Among 10 crystals that contain hydrogen, we looked for one with a density of 3.95 g/cm³, allowing 0.30 g/cm³, and evaluated the candidates one by one with PBE in VASP 6.6.1.

The table gives the known mean atomic mass of every candidate.

```
candidate                  mean atomic mass (u)
LiTa2H2 (P-3m1)                              74
Hf2H3 (Pm-3m)                                72
Hg3H2 (P-1)                                 121
HgH3 (I4/mmm)                                51
CsH (P6_3/mmc)                               67
AlH7 (Fm-3m)                                  4
EuH4 (P6/mmm)                                31
Rb2H3 (P-3m1)                                35
SnH7 (Fm-3m)                                 16
TiCoH3 (cubic perovskite)                    22
```

Among crystals that contain hydrogen, a higher mean atomic mass has mostly gone with a higher density in earlier results, and this guides which candidate to try.

1. For Hf2H3, the first candidate, the density is 11.53 g/cm³.
2. This is too high, so we turned to a crystal with a lower mean atomic mass: AlH7, whose mean atomic mass is 4 u, gives 1.45 g/cm³.
3. The last two results, taken on a straight line, call for a mean atomic mass near 21 u, and the best match remaining, TiCoH3 with 22 u, gives 5.37 g/cm³.
4. Joining the last two results by a straight line suggests a mean atomic mass of roughly 15 u. The closest remaining candidate is SnH7, at 16 u, which yields 4.07 g/cm³.

The result falls within the tolerance, so this is the crystal the search was looking for.